At which biaxial strain in the (001) plane does the in-plane stress of AlCuSiSe4 (I-4) come to -0.892 GPa, within 0.200 GPa? Calculations with PBE in the unnamed code give the answer. Keep in mind that runs exist for -3, -1.5, +1.5 and +3 % only.

We start at +1.5 %, which gives 0.881 GPa. Given that the value is too high and that more stretching needs more tensile stress, the appropriate next setting is -3 %. It yields -2.217 GPa. A straight line through the two latest points meets the target at roughly -1.1 %, so the next run is at the nearest available setting, -1.5 %. It yields -1.007 GPa. Since this is within the tolerance, the search is complete.

For reference, all of these runs are collected in the following table, in the order they were carried out.

```
strain (%),in-plane stress (GPa)
1.5,0.881
-3,-2.217
-1.5,-1.007
```